In this section I look for the biaxial strain in the (10-10) plane that brings the density of AlGaSbP (R3m) to 4.441 g/cm³, within 0.020 g/cm³, with calculations done in the unnamed code at the PBEsol level. Only the settings -3, -1.5, 0, +1.5 and +3 % were available for the runs.

I started with a run at 0 %, which gives 4.266 g/cm³.

Physics gives a clear hint here: stretching a crystal usually lowers its density. With the value too low, the next setting to try was -1.5 %, and it produced 4.354 g/cm³.

From a linear estimate based on the last two runs, the target should be reached at about -3.0 %. Running at the nearest available setting, -3 %, gives 4.443 g/cm³.

Since this result lies within the tolerance, the search was complete after three runs.